Calculations with PBEsol in VASP were used to find the share of Pt replaced by Pd giving Pt (fcc) a density of 20.093 g/cm³, within 0.700 g/cm³. The set of settings was fixed in advance at 0, 37.5, 62.5, 75 and 100 %, so runs could be made at these values only.

The search began at 37.5 %, which gave 18.170 g/cm³. The result fell short of the target, but a single run gave no direction. A second run at 0 % gave 21.571 g/cm³. Between the neighbouring settings 0 % and 37.5 % the result passed through 20.093 g/cm³, but no available setting came within the tolerance. The closest result, 21.571 g/cm³, came from 0 %. A linear estimate put the crossing at about 16 %.